The question here: at what share of Sb replaced by N does the density of InSb (zinc blende) reach 5.64 g/cm³, within 0.06 g/cm³? We answer it with PET-OMAD-S calculations in UPET 0.3.1. Only the settings 0, 25, 50, 75 and 100 % can actually be computed here.

A first run at 100 % comes out at 6.88 g/cm³.

We started at the edge of the range and landed too high. From here the search can only go one way, so we try 75 %. This gives 6.65 g/cm³.

That step went the right way but not far enough, so we go further, to 50 %. It gives 6.42 g/cm³.

Closer, but short of the target, so the next run is at 0 %, a bit further. Result: 5.68 g/cm³.

This is within the tolerance, and no further runs are needed.